How the strain normal to the plane of Na2Si2O5 (P4/mmm) depends on biaxial strain in the (100) plane

At what biaxial strain in the (100) plane does the strain normal to the plane of Na2Si2O5 (P4/mmm) come to 0.55 %, to within 0.10 %? I looked for it with MACE-MPA-0+D3(BJ), run in MACE. At the moment the only settings I can compute are -1, -0.5, +0.5 and +1 %.

Starting at +0.5 %, I got -0.64 %.

Right now the value is too low. Since a crystal that is stretched in a plane usually gets thinner across it, I moved to -0.5 %. The value there is 0.54 %.

That result meets the target within the tolerance. No further runs are needed.